Using VASP 6.6.1 with r2SCAN, several runs were made to find the pressure at which Mo (bcc) has a density of 10.334 g/cm³, allowing a difference of 0.010 g/cm³. It should be kept in mind that runs are possible only at 0, 2.5, 5 and 7.5 GPa.

A first run is made at 0 GPa, and it gives 10.155 g/cm³. Because pressure raises the density, and the value at this point is too low, it makes sense to move to 5 GPa. This run gave 10.337 g/cm³. This result is close enough to the target of 10.334 g/cm³, and the search stops after two runs. If the runs are interpolated, the setting for exactly 10.334 g/cm³ comes out as about 4.92 GPa.